Calculations with PBEsol in Quantum ESPRESSO are used to find which of 8 films with (11-20) faces that contain iodine has an electron affinity of 3.95 eV, within 0.08 eV. They are made for one candidate at a time.

The following table gives, for each candidate, the mean nearest-neighbour distance obtained in earlier calculations.

| candidate | crystal structure | film | mean nearest-neighbour distance (Å) |
|---|---|---|---|
| BaSrI2F2(11-20) | R-3m | 4.3 Å | 2.801 |
| CaHgI2F2(11-20) | R-3m | 7.8 Å | 2.402 |
| Cd2PI(11-20) | R3m | 4.3 Å | 2.539 |
| Y3Si2I(11-20) | P-3m1 | 4.1 Å | 2.740 |
| Mg2AsI(11-20) | P3m1 | 4.1 Å | 2.721 |
| Ca2IN(11-20) | R-3m | 5.6 Å | 2.521 |
| KMgNiIO6(11-20) | P312 | 5.2 Å | 1.953 |
| Sr2IN(11-20) | R-3m | 4.0 Å | 2.614 |

Earlier results for films with (11-20) faces that contain iodine show that those with a larger mean nearest-neighbour distance mostly have a smaller electron affinity. This guides the choice of the next candidate.

1. We begin with Sr2IN(11-20) and obtain 1.84 eV.
2. To bring the value up, we move to a smaller mean nearest-neighbour distance and take KMgNiIO6(11-20), at 1.953 Å. The calculation gives 5.74 eV.
3. This is too high, so the next candidate should have a larger mean nearest-neighbour distance: CaHgI2F2(11-20), with a mean nearest-neighbour distance of 2.402 Å. It gives 4.04 eV.
4. A straight line through the last two points meets the target at a mean nearest-neighbour distance of about 2.426 Å. The nearest candidate left, Ca2IN(11-20) with 2.521 Å, gives 2.56 eV.

At this point the search ends without a match. The results so far, together with the rule that guided the search, indicate that the crystal we want should have a mean nearest-neighbour distance between 2.402 Å and 2.521 Å. None of the untried candidates falls in that range. The closest result came from CaHgI2F2(11-20), at 4.04 eV.